# Matching a wanted minimum direct gap within sheets that contain sulfur

Here the goal is a minimum direct gap of 1.30 eV, to within 0.05 eV, among 11 sheets that contain sulfur. I did the calculations one by one with PBE+D3(BJ) in the unnamed code. Earlier calculations give the mean nearest-neighbour distance of each candidate, listed in the table below.

| candidate | form | mean nearest-neighbour distance (Å) |
|---|---|---|
| W4S3O5 | single layer | 2.13 |
| MoS2 | 5 layers | 2.40 |
| Hf3SeS5 | single layer | 2.55 |
| PtSnS4 | 3 layers | 2.43 |
| InBi2SbTe4S2 | 2 layers | 2.88 |
| W2SeS3 | 4 layers | 2.43 |
| GaS | 4 layers | 2.34 |
| W2MoSeS5 | single layer | 2.42 |
| GeSn2Se5S | 3 layers | 2.60 |
| Sn3Se5S | 4 layers | 2.68 |
| W2MoS6 | single layer | 2.41 |

Among sheets that contain sulfur, a larger mean nearest-neighbour distance has mostly gone with a smaller minimum direct gap in earlier results. I relied on that when picking candidates.

The first run, on GaS, gives 1.85 eV.

Since the value is too high, the next choice is Hf3SeS5, whose mean nearest-neighbour distance is larger at 2.55 Å. The result is 1.12 eV.

To bring the value up, PtSnS4 is chosen for its smaller mean nearest-neighbour distance (2.43 Å). Result: 1.31 eV.

So this is the crystal I was looking for.